At which share of Zr replaced by Hf does the formation energy of Zr2NiPtGe2 (P-4m2) reach -0.9197 eV/atom, within 0.0020 eV/atom? Calculations with PBEsol in VASP answer this. Runs are possible at 0, 33.3, 66.7, 83.3 and 100 % and at no other setting.

We start at 100 %. The result is -0.8829 eV/atom. Next comes 66.7 %, which gives -0.8972 eV/atom. It is chosen because the first run, made at the extreme setting, gave a value that was too high, so only settings on the opposite side are left to try. The linear estimate from the last two runs is about 14 %. The closest setting we can use is 0 %, and there the result is -0.9199 eV/atom. No more runs are needed, since this result is within the tolerance of the target.